This search looks for the pressure at which SnSeS (P3m1) has a change in volume per atom of -5.3 %, within 0.3 %. Each run uses PBE+D3(BJ) in VASP 6.6.1. Runs are available only at 1, 2, 3 and 4 GPa.

The first run, at 1 GPa, gives -3.1 %. The starting setting was the most extreme one available. Its value exceeded the target. Settings on the far side do not exist, so the search moved the other way. With 2 GPa, the value is -5.4 %. This value lies close enough to the target of -5.3 %. The search is complete. An exact value of -5.3 % would lie at about 1.96 GPa, by interpolation between the runs.